Among 9 crystals that contain vanadium, the one with a formation energy of -1.96 eV/atom, within 0.08 eV/atom, is sought. Candidates are calculated one after another with PBE, using VASP. The table below lists each candidate together with its mean atomic mass, which is already known.

```
candidate,structure,mean atomic mass (u)
VF2,rutile,29.65
V2MnFeO7,C2,29.51
TiVCo2Si2,Pmn2_1,45.47
VWCO,R3m,65.70
V8NiCuAg2,P4/mmm,62.13
Tb2V2Hg,P2/m,124.07
ZrHf2V,Imm2,124.79
VMnZn,Ama2,57.09
VWN2,P3m1,65.70
```

Earlier results for crystals that contain vanadium show that a higher mean atomic mass mostly goes with a higher formation energy. This tendency guided the choice of candidates.

For the first candidate, VWN2, the formation energy comes out as -0.68 eV/atom.

Since the result is too high, V2MnFeO7 is chosen next for its lower mean atomic mass of 29.51 u. Its calculated value is -1.99 eV/atom.

Its value lies within the tolerance, and it is thus the crystal sought.